Determination of the share of Ga replaced by Al that gives MgGa4CdO8 (F-43m) a prescribed density

The aim is to establish the share of Ga replaced by Al for which the density of MgGa4CdO8 (F-43m) lies within 0.070 g/cm³ of 4.812 g/cm³. To this end, runs at several settings were made with PBEsol in VASP 6.6.1. The available settings are restricted to 0, 25, 50, 75 and 100 %, and no intermediate values can be computed.

The first run, at 0 %, gives 5.857 g/cm³. The search began at a setting at the edge of the range, where the value proved too high. This leaves settings on a single side, of which 50 % comes next. Its result is 5.159 g/cm³. According to a straight line through the last two points, the target lies at about 75 %. Of the available settings, 75 % is nearest. It yields 4.784 g/cm³. The deviation from the target is within the tolerance, and the search ends here.